At which pressure does the density of AlIr (CsCl type) come to 13.763 g/cm³, within 0.020 g/cm³? We answer this with r2SCAN calculations in VASP. Runs are possible only at 0, 2, 4 and 8 GPa.

Run 1 at 0 GPa gives 13.560 g/cm³. The value so far is too low. Since pressure raises the density, the next run used 2 GPa, which gave 13.666 g/cm³. A linear estimate from the last two runs puts the target near 3.8 GPa. We run at 4 GPa, the closest available setting, and get 13.769 g/cm³. This is within tolerance of the target, so the search ends.